# The longitudinal speed of sound across crystals that contain zinc: looking for a given value

The goal is to find which of 11 crystals that contain zinc has a longitudinal speed of sound of 7.1 km/s, within 0.2 km/s. The longitudinal speed of sound is calculated with MACE-MPA-0+D3(BJ) in MACE 0.3.16, one candidate at a time.

For all candidates, the mean atomic mass is already available. The following table lists it.

| candidate | structure | mean atomic mass (u) |
|---|---|---|
| ZnHgSe2 | P6_3mc | 106.0 |
| ZnHgSe2 | R3m | 106.0 |
| Zn3Cd3Se5S | P3m1 | 80.0 |
| Zn4SiGeSn2O12 | R3 | 39.6 |
| Mg4Zn3O7 | R3m | 29.0 |
| Zn3In3As2PTe3 | Cm | 92.0 |
| Zn3CdO4 | Amm2 | 46.6 |
| Ca3ZnO4 | Pm-3m | 31.2 |
| ZnCdPbO4 | Pmma | 64.1 |
| Zn2Cd2TeSe3 | Fmm2 | 90.0 |
| ZnSe3C | R-3c | 62.9 |

We use a trend to guide the search. For crystals that contain zinc, earlier results link a higher mean atomic mass to a lower longitudinal speed of sound in most cases. The search begins with ZnSe3C. Its longitudinal speed of sound is 3.7 km/s. The value lies below the target. A crystal with a lower mean atomic mass is therefore next. This is Mg4Zn3O7, at 29.0 u. The result is 7.6 km/s. The last two results define a straight line. On this line, the target lies at a mean atomic mass of about 33.3 u. The next candidate is Ca3ZnO4, with 31.2 u. It gives 7.5 km/s. The last result is above the target. So I looked for a higher mean atomic mass. Zn4SiGeSn2O12 has a mean atomic mass of 39.6 u and gives 7.2 km/s. This crystal meets the target. No further candidates need to be checked.